### Selecting among crystals of the Cu3Au type that contain cobalt by bulk modulus

This section records a search among 9 crystals of the Cu3Au type that contain cobalt for one with a bulk modulus of 178.6 GPa, with a tolerance of 4.0 GPa. Candidates are calculated one after another with SevenNet-l3i5 using SevenNet. The following table lists the volume per atom of the candidates, drawn from calculations carried out earlier.

```
candidate,volume per atom (Å³)
CoNi3,10.8
CoPd3,14.5
Al3Co,13.6
ZrCo3,13.2
Co3Pt,12.2
FeCo3,11.2
TiCo3,11.7
TaCo3,12.1
HfCo3,13.0
```

The choice is guided by earlier results for crystals of the Cu3Au type that contain cobalt: within that group, those with a larger volume per atom mostly show a lower bulk modulus.

1. The first candidate is Co3Pt, with a bulk modulus of 205.6 GPa.
2. The value is too high. A crystal with a larger volume per atom is taken next, HfCo3 (13.0 Å³), and gives 177.2 GPa.

The search therefore ends here, after two runs, with this crystal as the answer.